### Finding the biaxial strain in the (010) plane that gives Ba3ZrTi2O9 (Pmm2) the density we want

We now use MACE and MACE-MPA-0 to find out at what biaxial strain in the (010) plane the density of Ba3ZrTi2O9 (Pmm2) comes to 5.581 g/cm³, allowing a tolerance of 0.010 g/cm³. Runs are possible at 0, +1, +2 and +3 %, and at no other settings in between or beyond these.

The first run, at 0 %, gives 5.800 g/cm³. At the moment the value is too high. It helps to recall that stretching a crystal usually lowers its density. Following this, we choose +2 %, and the result is 5.650 g/cm³. The last two runs define a straight line, which crosses the target near +2.9 %. The closest setting on offer is +3 %. It gives 5.579 g/cm³. This lies within the tolerance, so the search is finished after three runs.